At which biaxial strain in the (001) plane does AlFe3Ni3Sb (Amm2) reach a strain normal to the plane of 0.7 %, within 0.2 %? We settle this with SevenNet-l3i5 calculations done in SevenNet. The calculations can be done at -1.5, -0.75, +0.75 and +1.5 % and at no other settings.

At +1.5 %, the starting point, the result is -1.5 %. Our current value was too low. Physics helps here: a crystal that is stretched in a plane usually gets thinner across it. That fixes the side of the next setting, -0.75 %, and the run there gave 0.8 %. This lies close enough to the target value of 0.7 %, so no further runs are needed.